Tuning the mean nearest-neighbour distance of HfRhGe (P-62m) by pressure

To find the pressure that gives HfRhGe (P-62m) a mean nearest-neighbour distance of 2.575 Å (within 0.002 Å), we ran a series of PBEsol calculations in VASP. Keep in mind that the calculations are available at 0, 2, 4, 6 and 8 GPa and at no other settings.

The first run, at 0 GPa, gives 2.593 Å.

The current value is too high, and pressure usually brings the atoms closer together. This points to 4 GPa as the next setting. The run gives 2.576 Å.

That meets the target within the tolerance, which ends the search after two runs.